Search over biaxial strain in the (001) plane for a wanted volume per atom of AlInSbAs (Pmm2)

Sought: the biaxial strain in the (001) plane at which AlInSbAs (Pmm2) has a volume per atom of 28.960 Å³, within 0.030 Å³. Calculations with PET-MAD-S 1.6 in UPET. Runs are possible only at -1, -0.5, 0, +0.5 and +1 %.

At +0.5 %: 28.826 Å³.

It is known that stretching a crystal usually gives it more volume. With the value too low, this favours +1 %, which gives 28.956 Å³. That matches 28.960 Å³ within tolerance, and the search stops here, after two runs.